Task for Mg2Zn3CdO6 (Pmmm): tune the biaxial strain in the (001) plane until the density hits 6.04 g/cm³, within 0.01 g/cm³. All runs use r2SCAN in VASP. The only settings we can calculate are -1.6, -0.8, 0, +0.8 and +1.6 %.

First run at 0 %: 6.10 g/cm³. The current value is too high. Because stretching a crystal usually lowers its density, the search continues with +1.6 % and gets 5.97 g/cm³. The linear estimate from the last two runs points to +0.74 %. We run at +0.8 %, the closest setting we have, and get 6.04 g/cm³. That is within the tolerance. The search takes three runs in total.